This search uses rVV10 in the unnamed plane-wave code to find the pressure at which H5SeC9ClO (P-1) reaches a lattice parameter c of 11.19 Å within 0.01 Å. The calculations can only be run at the following settings: 0, 1, 2 and 4 GPa.

Our first calculation is at 0 GPa. The result is 11.29 Å.
The result so far is too high. Since pressure usually shortens the lattice parameters, the next setting should lie on the side that corrects this, so we ran 2 GPa, which gave 11.11 Å.
The last two runs define a straight line, and it meets the target at about 1.1 GPa. Since 1 GPa is the nearest setting we can use, we run there and find 11.19 Å.
The value is within the tolerance, which completes the search after three runs.